Finding the pressure that gives VHgPb3P4 (P-43m) the wanted change in volume per atom

The question is at which pressure the change in volume per atom of VHgPb3P4 (P-43m) reaches −6.2 %, within 0.4 %. We answer it with PBEsol calculations in VASP. We can only run the calculation at a fixed set of settings, namely 2, 4, 6 and 8 GPa.

So first we try 6 GPa. That gives −8.7 %. We're below the target, and from one run we can't see which way to go. The next run, at 8 GPa, gives −10.9 %.

Using a straight line through the two latest runs, we'd expect the target at about 3.7 GPa. We run the nearest setting, 4 GPa, and get −6.2 %. That is within the tolerance, so the search ends here, after three runs.